**Finding the biaxial strain in the (0001) plane that gives MnCoGe (P6_3/mmc) a chosen density**

The aim here is to find the biaxial strain in the (0001) plane that gives MnCoGe (P6_3/mmc) a density of 8.92 g/cm³, within 0.03 g/cm³. All runs use PBEsol, in Quantum ESPRESSO 7.5. Runs are available only at -2, -1, 0, +1 and +2 %.

The first setting is 0 %. It gives 8.79 g/cm³.

The next run uses -1 % and gives 8.92 g/cm³. This choice follows from the last result, which was too low, and from the fact that stretching a crystal usually lowers its density.

The result is close enough to the target. The search took two runs.